Target: a minimum direct gap of 1.430 eV, within 0.100 eV, among 11 crystals that contain phosphorus. Each candidate is calculated separately with WC in FLEUR MaX-R8.1. Before these calculations, the structures had been relaxed with PBE.

The mean atomic mass is already known for each candidate:

| candidate | mean atomic mass (u) |
|---|---|
| Al3As2P (Imm2) | 43.6 |
| BP (wurtzite) | 20.9 |
| Al4AsP3 (P-43m) | 34.5 |
| GaP (wurtzite) | 50.3 |
| GaIn2P3 (P3m1) | 65.4 |
| AlP (zinc blende) | 29.0 |
| GaInP2 (P-4m2) | 61.6 |
| Al2AsP (P-4m2) | 40.0 |
| Al2TlP3 (I-4m2) | 58.5 |
| Ga5InAs3P3 (P3m1) | 65.1 |
| Al3AsP2 (I-4m2) | 36.3 |

Earlier results for crystals that contain phosphorus show that those with a higher mean atomic mass mostly have a smaller minimum direct gap. That guides which candidate to try.

Starting with GaIn2P3, the calculated minimum direct gap is 0.328 eV. Too low. Going to a lower mean atomic mass, I picked Al3As2P (43.6 u), which gives 1.501 eV. That is the one. Finished after two runs.